Searching crystals of three elements for a target effective hole mass

One candidate at a time, calculations with PBE in CP2K 2026.2 determine the effective hole mass until one of 9 crystals of three elements gives 0.203 mₑ within 0.040 mₑ. A separate method, PBEsol, supplies the relaxed crystal structures used here.

Each candidate already has a calculated band gap from earlier work, listed here:

```
candidate         band gap (eV)
La2Ti2O7 (Fd-3m)            2.9
LaSc3O6 (P3m1)              3.3
Sc3BN4 (Pm)                 0.7
YTaO4 (P2/c)                4.1
Mg3ZnO4 (P3m1)              2.1
HfGe3O8 (Immm)              1.6
CdPb3Se4 (R-3m)             0.3
HfTi3O8 (Amm2)              2.9
TaNb5N10 (Cm)               0.8
```

Among crystals of three elements, a larger band gap mostly goes with a larger effective hole mass, according to earlier results. The search uses this to choose candidates. The first result, for HfGe3O8, is 1.564 mₑ. Since the value lies above the target, the search picks CdPb3Se4, whose band gap of 0.3 eV is smaller. It gives 0.183 mₑ. This crystal meets the target of 0.203 mₑ, so no further candidate follows.